Among 17 crystals that contain aluminium, you look for a band gap of 2.260 eV, with a tolerance of 0.060 eV. The calculations run one by one in GPAW with PBE+D3(BJ). The structures come from an earlier relaxation with r2SCAN, not with the method used here.

The table below lists the mean atomic mass of every candidate, which is already known.

| candidate | structure | mean atomic mass (u) |
|---|---|---|
| Al2SbP | Pm | 51.7 |
| Al3Sb2As | Imm2 | 66.6 |
| AlGa3AsP3 | Cm | 50.5 |
| AlGa3Sb3As | Cm | 84.5 |
| Al2AsP | Pm | 40.0 |
| ZnAl6Hg | P4/mmm | 53.5 |
| AlInSbAs | Pm | 84.6 |
| AlGaS3 | Cc | 38.6 |
| AlGaInSb2As | C222 | 88.3 |
| Al5GaSb6 | Cm | 77.9 |
| AlIn2Sb2As | F222 | 95.8 |
| Al2GaInSb2As2 | Pm | 79.0 |
| AlGaAsP | Pmm2 | 50.7 |
| GaAlSb2 | Cm | 85.1 |
| AlGa2In2As5 | Cm | 77.1 |
| AlInAg2Te4 | I-4 | 108.5 |
| AlGa2InSb4 | Pmm2 | 96.0 |

Past results for crystals that contain aluminium guide the search. In these crystals a higher mean atomic mass mostly means a smaller band gap.

1. The first candidate is AlGa2InSb4, and its band gap comes out as 0.158 eV.
2. That is too low, so the next candidate has a lower mean atomic mass: AlGaS3, with 38.6 u. It gives 2.264 eV.

That matches the target of 2.260 eV, and the search ends after two runs.